Screening crystals of space group Fmmm for a given mean nearest-neighbour distance

This section searches 11 crystals of space group Fmmm for a mean nearest-neighbour distance of 2.6311 Å within 0.0400 Å, calculating one candidate after another with SevenNet-0 in SevenNet.

The mean atomic mass of each candidate is already known and is listed below.

| candidate | mean atomic mass (u) |
|---|---|
| TaW6 | 183.43 |
| Ga2TeS | 74.78 |
| Rb2Co3S4 | 52.89 |
| In2Cd3Ag3 | 111.31 |
| Sn | 118.71 |
| TaSb3O8F4 | 46.89 |
| W5Mo2 | 158.73 |
| Ta2W3 | 182.68 |
| Ta3SbO8F4 | 54.29 |
| NbW2Si6 | 69.90 |
| Fe2Ru | 70.92 |

In earlier results for crystals of space group Fmmm, the mean nearest-neighbour distance mostly rises with the mean atomic mass: a higher mean atomic mass goes with a larger mean nearest-neighbour distance. The candidates are chosen accordingly.

Run 1: Fe2Ru, 2.3947 Å. Too low. Next: In2Cd3Ag3, with a higher mean atomic mass (111.31 u). Result: 3.0452 Å. From a straight line through the two latest results, the mean atomic mass sought is about 85.60 u, so Ga2TeS, whose mean atomic mass of 74.78 u is nearest among those remaining, is calculated next. It gives 2.6383 Å. This crystal is the one sought, and the search ends after three runs.